The pressure is sought at which Al7GaN8 (P3m1) has a minimum direct gap of 5.54 eV (tolerance 0.01 eV). Runs are done with PBE0@PBE in GPAW 26.7.0. All structures were first relaxed with PBE and then used as input. Runs can only be made at the following settings: 0, 1.5, 3 and 4.5 GPa.

A first run at 0 GPa gives a value of 5.35 eV. With 3 GPa, the next run gives 5.48 eV. This follows from the first run, which used the outermost setting and returned a value that was too low, so only one side of the range was left to search. A straight line through the two latest points meets the target near 4.4 GPa, so 4.5 GPa is chosen. Result: 5.54 eV. This agrees with the target within tolerance, which ends the search.

All runs from this section are given below in order of execution.

```
pressure (GPa)  minimum direct gap (eV)
0                                  5.35
3                                  5.48
4.5                                5.54
```